# Finding a crystal with a wanted volume per atom among crystals that contain vanadium

Among 9 crystals that contain vanadium, I looked for one with a volume per atom of 9.7 Å³, within 0.2 Å³, calculating the volume per atom with PBE+U in VASP for one candidate at a time.

Each candidate's mean atomic mass, known in advance, is given below:

| candidate | structure | mean atomic mass (u) |
|---|---|---|
| BaNb2V2O9 | Cmc2_1 | 40.6 |
| Mg3VNi3O8 | C2/m | 28.5 |
| V4Zn2O9 | P1 | 31.9 |
| V2SiO5 | Cmc2_1 | 26.2 |
| Li4V3Co3O12 | F222 | 25.0 |
| V2WO6 | P4_2/mnm | 42.4 |
| K2BaV4O12 | I-4 | 32.2 |
| V3Mn3Tl4O12 | F222 | 60.3 |
| VMnFeO6 | P4_2nm | 28.6 |

In earlier results for crystals that contain vanadium, the mean atomic masses and volumes per atom mostly rise together, a higher mean atomic mass going with a larger volume per atom. I used this when choosing among the candidates. The first calculation, for V2SiO5, gave 11.0 Å³. To bring the value down, the next crystal needed a lower mean atomic mass. I took Li4V3Co3O12, with 25.0 u, and the result was 9.6 Å³. This is the crystal I was looking for, so the search ends here.